# Looking for the right density among crystals of two elements

In this exercise, we search 9 crystals of two elements for one with a density of 3.813 g/cm³, to within 0.200 g/cm³. Each candidate is calculated separately with rSCAN in GPAW.

For every candidate, the mean atomic mass is known in advance. Here are the values:

```
candidate     structure  mean atomic mass (u)
InP            wurtzite                    73
LiF            wurtzite                    13
BiSb        zinc blende                   165
ZnO           CsCl type                    41
PdBi          NiAs type                   158
In2Ag      antifluorite                   113
AgBr        zinc blende                    94
Be2Ge      antifluorite                    30
BaF2           fluorite                    58
```

For crystals of two elements, a higher mean atomic mass mostly goes with a higher density, according to earlier results. This helps us decide which candidate to try.

Our first run is for BiSb, which gives 6.117 g/cm³. We need a lower result, which points to a lower mean atomic mass. In2Ag, with 113 u, gives 7.770 g/cm³. In2Ag does not follow the rule of thumb and moves us away from the target. The mean atomic mass is only a rough guide, so we carry on. We need a lower result, which points to a lower mean atomic mass. Be2Ge, with 30 u, gives 3.892 g/cm³. That is close enough to the target of 3.813 g/cm³, so the search ends with this crystal after three runs.